Locating a crystal with a set minimum direct gap among crystals that contain potassium

Which of 10 crystals that contain potassium has a minimum direct gap of 3.87 eV, within 0.10 eV? The minimum direct gap is calculated with PBEsol in SIESTA, one candidate at a time. All calculations used structures relaxed earlier with r2SCAN.

Known mean atomic mass of the candidates:

```
candidate,structure,mean atomic mass (u)
KLaZr2O6,P4/mmm,46
K2CO3,C2/c,23
K3SiF7,P4/mbm,25
KLaHf2O6,P4/mmm,63
K2InBO4,F-43m,33
K2ScBO4,F-43m,25
KAlGeO4,P31c,29
K2NaAlF6,Fm-3m,24
KLaZr2O6,I-42m,46
KAuC2N2,R-3,48
```

Among crystals that contain potassium, those with a higher mean atomic mass have mostly had a smaller minimum direct gap in earlier results, and the search uses this.

1. Starting with KAuC2N2 gives a minimum direct gap of 2.56 eV.
2. The result lies below the target, so K2InBO4 is tried next, as its mean atomic mass is lower (33 u). It gives 1.99 eV.
3. K2InBO4 gives a result further from the target, contrary to the rule of thumb. So more than mean atomic mass matters. To raise the value, K2CO3 (mean atomic mass 23 u, so lower) is tried: 3.96 eV.

This is within the tolerance, and the search stops at this crystal after three runs.